The question here is which biaxial strain in the (001) plane sets the volume per atom of SiSn (Cm) to 28.696 Å³, within 0.030 Å³, and we answer it with PBEsol calculations in VASP. Only the settings -1.5, -1, -0.5 and 0 % are open to calculation.

Our first run uses 0 % and returns 29.085 Å³. The value so far is too high. Since stretching a crystal usually gives it more volume, the next run moves to -1 %, which gives 28.698 Å³. With this value inside the tolerance, no further run is needed.